For 12 crystals of space group C2/c, the band gap is not yet known. The crystal that reaches 1.6 eV, within 0.1 eV, is located by calculating the candidates successively with rev-vdW-DF2 in VASP 6.6.1.

Earlier calculations provide the mean nearest-neighbour distance for every candidate. These values are given in the following table.

```json
[
  {"candidate": "PdSe2O5", "mean nearest-neighbour distance (Å)": 1.77},
  {"candidate": "PdCl2", "mean nearest-neighbour distance (Å)": 2.32},
  {"candidate": "CrHg2O4", "mean nearest-neighbour distance (Å)": 1.81},
  {"candidate": "RuO4", "mean nearest-neighbour distance (Å)": 1.70},
  {"candidate": "Hg2MoO4", "mean nearest-neighbour distance (Å)": 1.92},
  {"candidate": "OsO4", "mean nearest-neighbour distance (Å)": 1.72},
  {"candidate": "FeO4", "mean nearest-neighbour distance (Å)": 1.61},
  {"candidate": "RuS4", "mean nearest-neighbour distance (Å)": 2.10},
  {"candidate": "FeC5O5", "mean nearest-neighbour distance (Å)": 1.22},
  {"candidate": "PdBr2", "mean nearest-neighbour distance (Å)": 2.46},
  {"candidate": "VTe4", "mean nearest-neighbour distance (Å)": 2.74},
  {"candidate": "Hg2WO4", "mean nearest-neighbour distance (Å)": 1.95}
]
```

Within crystals of space group C2/c, earlier calculations show that a smaller band gap mostly accompanies a larger mean nearest-neighbour distance. Candidates are chosen with this in mind.

The first calculation concerns PdCl2, and the result is 0.7 eV. This is too low, so a crystal with a smaller mean nearest-neighbour distance is taken next: Hg2WO4, whose mean nearest-neighbour distance is 1.95 Å. It gives 1.6 eV. This crystal is the one sought, and the search concludes after two runs.